For La4B2N5 (C2/m), the question was at which share of N replaced by O its mean nearest-neighbour distance would equal 1.9529 Å, to within 0.0020 Å. Runs with SevenNet-l3i5 in SevenNet were made to answer it. The calculations were restricted to the settings 0, 40, 60, 80 and 100 %, and no other values were accessible.

The first value obtained, at 40 %, was 1.9446 Å.

Too low a value had been obtained, and with only one run the direction was unclear. At 0 %, the second run gave 1.9517 Å. This met the target within the tolerance, which concluded the search.